## Search among crystals of space group Amm2 that contain oxygen for a given minimum direct gap

The question here is which of 10 crystals of space group Amm2 that contain oxygen has a minimum direct gap of 3.913 eV, within 0.040 eV. I calculated the minimum direct gap for one candidate at a time with PBE in GPAW 26.7.0.

Earlier calculations provide the following values of the formation energy for the candidates.

```
candidate	formation energy (eV/atom)
Ta3NbO10	-2.736
Ca2TiSnO6	-2.584
NaYZr2O6	-3.112
KScSn2O6	-1.928
Zr2TiPb3O9	-2.406
ScTaPb2O6	-2.333
ZrGeO3	-2.346
Ca2ZrTiO6	-3.131
SrZrO3	-3.264
Ta3SbO10	-2.355
```

For crystals of space group Amm2 that contain oxygen, earlier results indicate that the minimum direct gap is mostly smaller where the formation energy is higher. I chose the candidates accordingly.

1. I began with ScTaPb2O6, which gave 2.893 eV.
2. This is too low, so I turned to a crystal with a lower formation energy: NaYZr2O6, whose formation energy is -3.112 eV/atom. It gave 3.886 eV.

With this result inside the tolerance, this crystal is the one sought, found after two runs.